Using PBE in the unnamed plane-wave code, I calculated the Debye temperature for one candidate at a time, to find which of 14 crystals of space group R3 reaches 288.6 K within 20.0 K.

The following table gives the mean nearest-neighbour distance of the candidates, taken from earlier calculations.

| candidate | mean nearest-neighbour distance (Å) |
|---|---|
| AlGaBi2O6 | 2.00 |
| Sc3Al2GaN6 | 1.96 |
| ZnCdSn2O6 | 2.08 |
| Mg2HfSiO6 | 1.90 |
| GaIn2BiO6 | 2.10 |
| ScAl2InO6 | 1.94 |
| Mg2TiGeO6 | 1.92 |
| Li3SI | 2.54 |
| Ga3InS6 | 2.43 |
| LuAl3O6 | 1.91 |
| ScAlBi2O6 | 2.05 |
| HfZn2SnO6 | 2.01 |
| Mg2SiSnO6 | 1.90 |
| Sc2AlBiO6 | 2.02 |

Among crystals of space group R3, a larger mean nearest-neighbour distance has mostly gone together with a lower Debye temperature in earlier results, and this guided the search. Starting with ScAl2InO6, I obtained a Debye temperature of 664.9 K. This value is too high. A larger mean nearest-neighbour distance was called for, so I chose Ga3InS6, at 2.43 Å, which gave 286.5 K. This is the crystal sought. The search took two runs in total.